### Selecting from point defects in crystals that contain aluminium by substitution energy

Target: substitution energy of -1.860 eV ± 0.200 eV among 9 point defects in crystals that contain aluminium. Candidates are calculated one by one with r2SCAN+D4 in the unnamed plane-wave code.

Earlier calculations give the change in volume per atom of each candidate:

```json
[
  {"candidate": "AlGaInP3", "crystal structure": "P3m1", "defect": "Cd-doped, +1% biaxial strain in the (0001) plane, cell of 24 atoms", "change in volume (%)": 0.405},
  {"candidate": "BaAl2Se2S2", "crystal structure": "Cccm", "defect": "O-doped, cell of 28 atoms", "change in volume (%)": -2.285},
  {"candidate": "ZnAl2O4", "crystal structure": "spinel", "defect": "S-doped, cell of 28 atoms", "change in volume (%)": 4.628},
  {"candidate": "Al4SbAs2P", "crystal structure": "P-42m", "defect": "N-doped, cell of 64 atoms", "change in volume (%)": -1.972},
  {"candidate": "Al2CuAgTe4", "crystal structure": "I-4", "defect": "P-doped, cell of 32 atoms", "change in volume (%)": -2.259},
  {"candidate": "AlGa3In2N6", "crystal structure": "P3m1", "defect": "C-doped, cell of 36 atoms", "change in volume (%)": 0.726},
  {"candidate": "LaAlO3", "crystal structure": "R-3c", "defect": "Hg-doped, cell of 70 atoms", "change in volume (%)": 2.980},
  {"candidate": "AlInP2", "crystal structure": "P-4m2", "defect": "Ga-doped, cell of 32 atoms", "change in volume (%)": -0.050},
  {"candidate": "AlGaBAs3", "crystal structure": "P3m1", "defect": "Zn-doped, cell of 54 atoms", "change in volume (%)": -0.328}
]
```

Among point defects in crystals that contain aluminium, a larger change in volume per atom has mostly gone with a higher substitution energy in earlier results. The search uses this to pick candidates.

First candidate: C-doped AlGa3In2N6, substitution energy 3.944 eV. To bring the value down, O-doped BaAl2Se2S2 is chosen for its smaller change in volume per atom (-2.285 %). Result: -1.925 eV. This crystal meets the target within the tolerance. The search stops here.